The question here is which share of In replaced by Al gives GaInSb2 (Cm) a lattice parameter b of 8.85 Å, within 0.01 Å, and we settled it with MACE-MPA-0 calculations in MACE. Calculations are available only at 0, 25, 50, 75 and 100 %, so the answer is limited to these settings.

We started at 50 %, which gives 8.91 Å.

This is too high, and since one run does not show which way to go, we made a second run at 0 %, which gives 9.07 Å.

A linear estimate from the last two runs points to about 69 %. We used 75 %, as near to this as possible, and found 8.85 Å.

With this the target of 8.85 Å is met within the tolerance, and the search is complete.